# Selecting a candidate by minimum direct gap from crystals of space group Cm

This memo reports a search among 12 crystals of space group Cm for one with a minimum direct gap of 0.74 eV, to within 0.06 eV. Candidates are calculated one after another with PBE+D3(BJ) using VASP. Below are the candidates with their mean nearest-neighbour distance, obtained in earlier calculations.

```
candidate      mean nearest-neighbour distance (Å)
InBi2SbTe3Se3                               2.8609
CdH2O2                                      1.2424
ScBi2SbTe6                                  2.9659
Bi2Sb2Te2SeS3                               2.7060
Pt2SnSe3S3                                  2.4519
Al6Te2Se3S                                  2.4589
Hf4Se5S3                                    2.5804
MgPbBr2Cl2                                  2.6462
ZrHf2SeS5                                   2.5469
Bi3SbTe6                                    3.0691
Mo3Te2S4                                    2.4668
CdSn5O6                                     2.2028
```

Guided by earlier results for crystals of space group Cm, where a larger mean nearest-neighbour distance mostly came with a smaller minimum direct gap, the search picks candidates accordingly.

A first calculation for Mo3Te2S4 returns 1.08 eV.

That is too high, so a crystal with a larger mean nearest-neighbour distance is next: MgPbBr2Cl2, with a mean nearest-neighbour distance of 2.6462 Å. It gives 3.69 eV.

The result for MgPbBr2Cl2 moved away from the target, against the rule of thumb, so mean nearest-neighbour distance is not all that counts. The search continues. Next, Bi3SbTe6, picked for its larger mean nearest-neighbour distance of 3.0691 Å because the last value was too high. It returns 0.16 eV.

Drawing a straight line through the last two points places the target near a mean nearest-neighbour distance of 2.9996 Å. ScBi2SbTe6 (2.9659 Å) is nearest among those left and gives 0.71 eV.

This is the crystal the search was looking for, so it ends here.